Using SIESTA 5.4.2 at the PBEsol level, we search for the thickness of a film with (110) faces that brings the minimum direct gap of TlBr (rock salt) to 2.779 eV within 0.070 eV. Within this study, simulations are restricted to 4.6, 9.3, 13.9 and 18.6 Å.

At 13.9 Å, the initial calculation yields 2.414 eV.

This is too low, and one run does not indicate the direction, so a second run at 9.3 Å follows. It gives 2.746 eV.

This lies within the tolerance of the target, so the search ends after two runs.